Selecting crystals that contain scandium by their band gap: a worked example

This search goes through 10 crystals that contain scandium to find one with a band gap of 1.384 eV, within 0.100 eV. Candidates are calculated one by one with r2SCAN, using the unnamed code.

The following table gives the volume per atom of the candidates, taken from earlier calculations.

| candidate | structure | volume per atom (Å³) |
|---|---|---|
| ScNbSiGeO8 | I-4m2 | 10.810 |
| ScGa2 | cubic Laves | 17.220 |
| Sc2Nb2AgAu | Cm | 19.037 |
| Sc4InBP6 | P3m1 | 22.516 |
| ScGaIn2O6 | P-6m2 | 12.162 |
| ScGaN2 | P4/mmm | 10.525 |
| LiSc | P4/nmm | 23.178 |
| YSc2In2N5 | Immm | 12.565 |
| ScInCu2O4 | P-3m1 | 13.183 |
| Sc2AlCu | P4/mmm | 18.374 |

To decide which candidate to try, we use what is known about crystals that contain scandium. Earlier results show that those with a larger volume per atom mostly have a smaller band gap.

Candidate 1 is Sc2Nb2AgAu, with a calculated band gap of 0.000 eV. Too low. Following the rule of thumb, we pick ScInCu2O4, with a smaller volume per atom of 13.183 Å³. The result is 1.056 eV. From the last two results, a straight line points to a volume per atom near 11.365 Å³. ScNbSiGeO8 is nearest among those left, with 10.810 Å³, and gives 3.512 eV. Linear estimate from the last two results: volume per atom about 12.866 Å³. The nearest remaining candidate, YSc2In2N5 at 12.565 Å³, gives 1.504 eV. The search ends here without a match. From the results so far and the rule that guided the search, the wanted crystal should have a volume per atom between 12.565 Å³ and 13.183 Å³. None of the untried candidates falls in that range. The closest result was that of YSc2In2N5, at 1.504 eV.